**The bulk modulus of crystals of space group C222: looking for a target value**

Which of 9 crystals of space group C222 has a bulk modulus of 140 GPa, within 4 GPa? To find out, the bulk modulus was calculated for one candidate after another with PET-OMAD-S in UPET. The volume per atom of each candidate is already known from earlier calculations and is listed in the table below.

| candidate | volume per atom (Å³) |
|---|---|
| TiTa2WSi4Ge4 | 14.712 |
| Al4GaInP6 | 21.140 |
| Si4Ge6SnPb | 23.852 |
| Ga6SbAsP4 | 21.767 |
| WMo2Sn6 | 19.087 |
| Ti2NbVSi8 | 13.618 |
| Si3GeC2 | 13.298 |
| Zn6Te4SeS | 25.454 |
| AlGa2In2N5 | 12.722 |

The choice of candidates was guided by earlier results for crystals of space group C222, in which a larger volume per atom is mostly accompanied by a lower bulk modulus. For the first candidate, Si4Ge6SnPb, the bulk modulus is 63 GPa. As this is too low, a crystal with a smaller volume per atom was needed, and Ti2NbVSi8, at 13.618 Å³, gives 151 GPa. The last two results give a linear estimate of about 14.897 Å³ for the volume per atom. Among those left, TiTa2WSi4Ge4 comes nearest at 14.712 Å³, and its result is 165 GPa. The result for TiTa2WSi4Ge4 moved away from the target, against the rule of thumb, so the volume per atom is clearly not all that matters. The search continues below. Since the result is too high, I moved to WMo2Sn6, whose volume per atom is larger at 19.087 Å³, and this gives 138 GPa. This lies close enough to the target of 140 GPa, so the search ended with this crystal after four runs.